The task: find the share of Ge replaced by Si at which MgGeN2 (Pna2_1) has a density of 4.1 g/cm³, to within 0.1 g/cm³. We compute with PBEsol in VASP 6.6.1. The set of possible settings consists of 0, 25, 50, 75 and 100 % and nothing in between.

The search begins at 50 %, which gives 3.8 g/cm³.

The result lies below the target. To find the direction, we run at 25 %, which yields 4.1 g/cm³.

We accept this result, since it falls within the tolerance around the target 4.1 g/cm³. The search ends after two runs.